Finding a crystal with the wanted ionisation energy among films with (001) faces

The question is which of 15 films with (001) faces has an ionisation energy of 7.9 eV, within 0.2 eV. I calculated candidates one at a time using PBE in VASP 6.6.1.

For each candidate, the mean nearest-neighbour distance from earlier calculations is as follows.

| candidate | crystal structure | film | mean nearest-neighbour distance (Å) |
|---|---|---|---|
| Ag2Te(001) | P2_1/c | 7.7 Å | 2.75 |
| TaAlO4(001) | P2/c | 7.4 Å | 1.88 |
| MgWO4(001) | P2/c | 7.5 Å | 1.86 |
| SrO(001) | rock salt | 10.4 Å | 2.52 |
| CaC2(001) | Cmcm | 9.5 Å | 1.74 |
| LuNbO4(001) | P2/c | 7.8 Å | 1.94 |
| RuTe2(001) | Pa-3 | 12.9 Å | 2.61 |
| YN(001) | rock salt | 7.4 Å | 2.37 |
| NaGdO2(001) | I4_1/amd | 10.6 Å | 2.30 |
| YTaO4(001) | P2_1/c | 11.3 Å | 1.98 |
| PdSbS(001) | P2_13 | 12.5 Å | 2.51 |
| WPbO4(001) | I4_1/a | 12.2 Å | 1.93 |
| MgGeO3(001) | C2/m | 17.8 Å | 1.87 |
| SiO2(001) | P4_2/mnm | 5.4 Å | 1.69 |
| CdSnO3(001) | Pnma | 11.1 Å | 2.12 |

The choice follows a trend seen earlier among films with (001) faces, where a larger mean nearest-neighbour distance mostly goes with a lower ionisation energy.

I started with YN(001), which gives 3.2 eV. To bring the value up I chose SiO2(001), with a smaller mean nearest-neighbour distance (1.69 Å). It gives 7.9 eV. This is the crystal I was looking for, so the search ends here.